### Screening crystals of space group I-4m2 for a target maximum zone-centre phonon frequency without LO shift

To find a crystal among 11 crystals of space group I-4m2 with a maximum zone-centre phonon frequency without LO shift of 234.53 cm⁻¹ (within 20.00 cm⁻¹), candidates were calculated one after another at the PET-OMat-S level using UPET.

The following table collects the bulk moduli of the candidates, which are known from earlier calculations.

\begin{tabular}{lr}
\hline
candidate & bulk modulus (GPa) \\
\hline
Ge2SnPb2C & 49 \\
CoCuRhMo & 221 \\
MgZn2Hg2Te5 & 36 \\
CrMoC & 205 \\
Al2InP2N & 92 \\
Hg5Te2S3 & 42 \\
Zn2CdSe2S & 54 \\
CoPtB2 & 280 \\
CoNiB2 & 274 \\
CoPdB2 & 234 \\
InB2AsP2 & 104 \\
\hline
\end{tabular}

Among crystals of space group I-4m2, a higher bulk modulus has mostly gone with a higher maximum zone-centre phonon frequency without LO shift in earlier results, and the choice of candidates is guided by this.

We began with CoNiB2, whose maximum zone-centre phonon frequency without LO shift comes out as 741.32 cm⁻¹.

As the result is too high, Hg5Te2S3 was taken next because of its lower bulk modulus, 42 GPa, and it gives 225.32 cm⁻¹.

Since this lies within the tolerance, this crystal is the one that was looked for, and two runs were needed in all.